This page records a search for the biaxial strain in the (0001) plane that gives Sb2TeSe2 (R-3m) a density of 6.367 g/cm³, within 0.008 g/cm³. All runs were made with PBE+D3(BJ) in VASP. No settings other than -1, 0, +1 and +2 % are accessible for the runs.

A first run at 0 % gives 6.306 g/cm³. It is known that stretching a crystal usually lowers its density. With the current value too low, the search was therefore moved to -1 %, which gave 6.365 g/cm³. With this, the target of 6.367 g/cm³ is met within the tolerance, and the search is ended.